Which of 12 films that contain lanthanum has an electron affinity of 0.443 eV, within 0.100 eV? We calculate the electron affinity one candidate at a time with PBE in SIESTA. Before these calculations, each structure was relaxed with PBEsol. The band gap of each candidate is known from earlier calculations, as listed below.

| candidate | crystal structure | film | band gap (eV) |
|---|---|---|---|
| La4H3N3(100) | P2/m | 12.0 Å | 1.44 |
| BaLa2ZrO6(001) | P2_1/c | 6.0 Å | 3.01 |
| LaYO3(11-20) | P-3m1 | 3.8 Å | 3.23 |
| La2SO6(001) | C2/c | 4.0 Å | 4.78 |
| KLaHf2O6(100) | I-42m | 5.7 Å | 3.88 |
| La2CdSnO6(001) | P2_1/c | 9.0 Å | 2.02 |
| SrLaGaO4(100) | I4mm | 5.8 Å | 2.26 |
| Ba2LaTaO6(010) | C2/m | 12.1 Å | 2.81 |
| Ba2LaNbO6(010) | C2/m | 9.1 Å | 2.28 |
| LaAlH6(11-20) | R-3m | 12.9 Å | 2.27 |
| La3YO6(11-20) | P3m1 | 5.8 Å | 3.03 |
| NaLaS2(110) | I4_1/amd | 6.1 Å | 1.82 |

Earlier results for films that contain lanthanum show that a larger band gap mostly goes with a smaller electron affinity, which guides the choice.

The first candidate, LaYO3(11-20), gives 0.883 eV. To lower the result, the next candidate has a larger band gap: KLaHf2O6(100) at 3.88 eV, yielding 1.088 eV. Contrary to the rule of thumb, KLaHf2O6(100) moved the result away from the target. The band gap alone does not decide, and the search goes on. To lower the result, the next candidate has a larger band gap: La2SO6(001) at 4.78 eV, yielding 0.349 eV. This is the crystal sought, found after three runs.